**Which of the crystals of space group I4mm has the wanted elastic constant C12**

Among 14 crystals of space group I4mm, which one has an elastic constant C12 of 134 GPa, within 8 GPa? PET-OMAD-S calculations in UPET are run for one candidate at a time.

From earlier calculations, the candidates have the following values of mean nearest-neighbour distance.

| candidate | mean nearest-neighbour distance (Å) |
|---|---|
| GaCuRu | 2.54 |
| ZrIrSi3 | 2.43 |
| GaCuAg | 2.59 |
| Ti2NbCN2 | 2.10 |
| Zn4PbSe2S3 | 2.45 |
| MgGa3Pt | 2.58 |
| SrMg2InSn | 2.99 |
| HfTiNbC3 | 2.17 |
| SrMg2ZnIn | 2.88 |
| Pt6GeSb | 2.72 |
| SrMg2AlIn | 2.92 |
| ZrW3Si7Ge | 2.63 |
| TaNbWC3 | 2.18 |
| TaNbVC3 | 2.12 |

For crystals of space group I4mm, earlier results indicate that the elastic constant C12 is mostly lower where the mean nearest-neighbour distance is larger. The search uses this to decide which candidate to try.

First candidate: Zn4PbSe2S3, with 31 GPa. Too low, so the search moves to a smaller mean nearest-neighbour distance. TaNbVC3 has 2.12 Å and gives 235 GPa. A straight line through the last two results puts the target at a mean nearest-neighbour distance of about 2.28 Å. Of the candidates left, TaNbWC3 comes nearest, with 2.18 Å. It gives 291 GPa. The rule of thumb fails for TaNbWC3. Its result lies further from the target. Other things than the mean nearest-neighbour distance matter too. Search continues. Because the result is too high, ZrIrSi3 is calculated next, as its mean nearest-neighbour distance of 2.43 Å is larger. It gives 134 GPa. This is the crystal searched for. The search ends.